The search covers 9 crystals of space group Cmmm, with a target formation energy of -0.91 eV/atom and a tolerance of 0.09 eV/atom. Calculations are made with PBEsol in VASP 6.6.1, one candidate at a time. The mean nearest-neighbour distance of each candidate is known from earlier calculations and is listed below.

```json
[
  {"candidate": "SrCaRu4P4", "mean nearest-neighbour distance (Å)": 2.49},
  {"candidate": "Mn2AlB2", "mean nearest-neighbour distance (Å)": 1.99},
  {"candidate": "YScGa2N4", "mean nearest-neighbour distance (Å)": 2.22},
  {"candidate": "Zr2HfPb3O9", "mean nearest-neighbour distance (Å)": 2.18},
  {"candidate": "Al4RuMo", "mean nearest-neighbour distance (Å)": 2.62},
  {"candidate": "Al4CuRu", "mean nearest-neighbour distance (Å)": 2.58},
  {"candidate": "TaVSe2O2", "mean nearest-neighbour distance (Å)": 2.17},
  {"candidate": "Zr2TiPb3O9", "mean nearest-neighbour distance (Å)": 2.11},
  {"candidate": "MgMnF4", "mean nearest-neighbour distance (Å)": 2.01}
]
```

In choosing among the candidates, use is made of the observation that, for crystals of space group Cmmm, a larger mean nearest-neighbour distance mostly goes with a higher formation energy. For Zr2TiPb3O9, the first candidate, the formation energy comes out as -2.49 eV/atom. Since the value is too low, SrCaRu4P4 is calculated next for its larger mean nearest-neighbour distance of 2.49 Å. The result is -0.95 eV/atom. With two runs made in total, this crystal is identified as the one sought.